Problem: find the biaxial strain in the (001) plane for which the in-plane stress of Al8CuAg3 (C222) equals -2.3 GPa within a tolerance of 0.2 GPa. Calculations use PET-OMAD-S in UPET. Consider only -1.6, -0.8, +0.8 and +1.6 %, since runs at any other setting are not possible here.

At +0.8 %, the calculation yields 0.9 GPa.

The current result is too high. It is known that more stretching needs more tensile stress. The search therefore moves to -0.8 %, which gives -1.0 GPa.

From the last two runs, a linear estimate gives -1.89 %. The run at the nearest setting, -1.6 %, yields -2.2 GPa.

The value is accepted. In total, three runs were made.